## Adjusting shear strain between [1-100] and [11-20] to obtain a given minimum direct gap for SiC (wurtzite)

I want to find the shear strain between [1-100] and [11-20] at which SiC (wurtzite) has a minimum direct gap of 3.77 eV, within 0.01 eV. For this, I run WC calculations in FLEUR. Before these calculations, I had relaxed the crystal structures with r2SCAN. The protocol allows runs at 0, +1.5, +3 and +4.5 % and at no other settings.

I begin with a run at +4.5 % and obtain 3.71 eV. +3 % is my second choice: the first run sat at one end of the available settings and returned a value that was too low, so the remaining options all lie on one side. The run with +3 % gives 3.77 eV. This is close enough to 3.77 eV, so no further run is needed.